# Determination of the biaxial strain in the (001) plane at which AlIn5As2P4 (Cm) attains a target volume per atom

Target: a volume per atom of 26.1 Å³ (tolerance 0.1 Å³) for AlIn5As2P4 (Cm), adjusted through the biaxial strain in the (001) plane. Method: PBEsol, VASP. The computed settings are restricted to 0, +1, +2 and +3 %.

The search starts at 0 %, with a result of 25.4 Å³. Because stretching a crystal usually gives it more volume and the present value is too low, setting +2 % was taken next. It gave 26.1 Å³. With this result inside the tolerance, the search is complete. It required two runs.